### Search over biaxial strain in the (010) plane for a target in-plane stress of Cu5AuSn6 (C2/m)

The question addressed was at what biaxial strain in the (010) plane the in-plane stress of Cu5AuSn6 (C2/m) would be −2.661 GPa, with a tolerance of 0.200 GPa. It was answered by a series of PET-OMat-S calculations in UPET 0.3.1. No settings other than -3, -1.5, +1.5 and +3 % could be used for the runs.

At +1.5 %, the initial calculation yielded 1.488 GPa. The current value was too high, and because more stretching needs more tensile stress, the search turned to the side this implied. At −3 % the result was −2.612 GPa. As this was within the tolerance, the search stopped at that point.